### Thickness of a film with (001) faces as a control parameter for the density of states near the Fermi level of W2Mo (I4/mmm)

Calculations with PW91 in FLEUR are used to locate the thickness of a film with (001) faces at which W2Mo (I4/mmm) has a density of states near the Fermi level of 0.993 states/eV per atom, within 0.060 states/eV per atom. Structural relaxation preceded these calculations and was performed with PBEsol. Calculations are available only at 4.7, 9.5, 14.2 and 18.9 Å.

Beginning at 4.7 Å, the calculation returns 1.942 states/eV per atom.

A value that is too high at the extreme setting of the range leaves only one direction open. The search continued with 14.2 Å and obtained 0.810 states/eV per atom.

Since the results at 4.7 Å and 14.2 Å bracket the target, 9.5 Å is chosen next. The value there is 0.973 states/eV per atom.

With this result inside the tolerance, the search is complete.